The aim is to find the share of In replaced by Ga for which ScIn3O6 (R3) has a volume per atom of 12.589 Å³, to within 0.100 Å³. Calculations with r2SCAN, carried out in VASP 6.6.1, serve this purpose. Results can be obtained at 0, 33.3, 66.7 and 100 %, and at no other settings.

The first run, at 100 %, gives 10.219 Å³. Because the initial run employed an extreme setting and its result fell short of the target, the search can continue in one direction only. The setting 66.7 % is taken next and yields 10.881 Å³.

The direction of the last step was correct, but its size was insufficient, so a run at 33.3 %, beyond the previous setting, follows. It gives 11.755 Å³. Drawing a straight line through the two most recent runs gives an estimate of about 1 %. Of the available settings, 0 % lies nearest, and the run there gives 12.578 Å³. This value lies within the tolerance, and the search concludes.